We look for the pressure that brings the maximum zone-centre phonon frequency without LO shift of Al4Te2SeS (P3m1) to 509.8 cm⁻¹, allowing a deviation of 3.0 cm⁻¹. The runs are PBE+D3(BJ) calculations carried out in the unnamed plane-wave code. Here the available settings are 0, 2, 4 and 8 GPa, and results exist for no others.

Starting at 0 GPa, the result is 455.5 cm⁻¹. We started at one end of the available settings, and the value there is too low. Only the settings on the opposite side can help, so the next run uses 2 GPa and yields 470.1 cm⁻¹.

Drawing a straight line through the last two results, we expect the target near 7.4 GPa. We therefore run at 8 GPa, the closest available setting, and obtain 508.0 cm⁻¹. That is close enough to the target, and the search is complete after three runs.